I wanted the biaxial strain in the plane normal to [001] at which MgS (rock salt) has a volume per atom of 17.98 Å³, to within 0.04 Å³. To find it, I ran r2SCAN in the unnamed plane-wave code. Runs are possible at 0, +0.5, +1, +1.5, +2, +2.5 and +3 % and at no other settings.

At 0 % the result is 17.61 Å³. The result so far is too low. Since stretching a crystal usually gives it more volume, I moved to +1 %, which gives 17.86 Å³. Drawing a straight line through the last two results puts the target near +1.48 %. So next is +1.5 %, giving 17.99 Å³. That is within the tolerance, so the search ends here.